The task is to find, among 8 crystals that contain sodium, one with a volume per atom of 25.624 Å³ to within 0.700 Å³. Candidates are calculated one by one with PET-MAD-S 1.6 in UPET. Each candidate's mean atomic mass, known beforehand, is given in the table below.

\begin{tabular}{lr}
\hline
candidate & mean atomic mass (u) \\
\hline
NaSn3 (Cu3Au type) & 94.8 \\
NaPb (R-3m) & 115.1 \\
NaMoC3 (cubic perovskite) & 31.0 \\
Na4VSbAs4 (I222) & 56.4 \\
NaHO (P2\_1/m) & 13.3 \\
K2Na2Pb2P3N (Fmm2) & 64.6 \\
NaHF2 (R-3m) & 15.5 \\
NaAgCl2 (Pmmn) & 50.4 \\
\hline
\end{tabular}

Earlier results for crystals that contain sodium show that those with a higher mean atomic mass mostly have a larger volume per atom. This guides the choice of candidate. The first calculation, for NaHO, yields 10.138 Å³. The value lies below the target, so NaSn3, whose mean atomic mass of 94.8 u is higher, is calculated next, giving 26.078 Å³. This crystal meets the target within the tolerance and is the one sought, found after two runs.